Among 12 crystals that contain scandium, I look for a Drude plasma energy of 2.87 eV within 0.08 eV. Each candidate is calculated in turn with PBE in VASP.

For each candidate, earlier calculations provide the volume per atom, which I list below.

| candidate | volume per atom (Å³) |
|---|---|
| Sc3SN2 (Immm) | 13.60 |
| ScAl (CsCl type) | 19.34 |
| ScAlAg2 (Heusler) | 18.05 |
| ScAs (rock salt) | 20.67 |
| ScSb (rock salt) | 25.55 |
| ScAu2 (I4/mmm) | 18.71 |
| Sc3InB (Pm-3m) | 20.64 |
| Sc2AlRu3 (P-3m1) | 15.54 |
| ScCo2Si2 (I4/mmm) | 13.66 |
| ScP (rock salt) | 18.77 |
| ScBi (rock salt) | 27.45 |
| YSc2Sb3 (Immm) | 27.02 |

Since earlier results for crystals that contain scandium mostly pair a larger volume per atom with a lower Drude plasma energy, I use the volume per atom to pick which candidate to try.

A first calculation for ScCo2Si2 yields 3.85 eV. With the result above the target, I move to ScAu2, whose volume per atom of 18.71 Å³ is larger. The calculation gives 4.49 eV. The result for ScAu2 moved away from the target, against the rule of thumb, so the volume per atom is not all that matters. Since the value is too high, the next candidate should have a larger volume per atom. I take ScBi (27.45 Å³), which yields 2.66 eV. Drawing a straight line through the two most recent results, I place the target at a volume per atom of about 26.45 Å³. Among those left, YSc2Sb3 (27.02 Å³) lies nearest and gives 2.71 eV. The value lies below the target, so I select ScAs, with a smaller volume per atom of 20.67 Å³. I find 2.90 eV. This crystal is the one sought, as its value is close enough to 2.87 eV to meet the tolerance.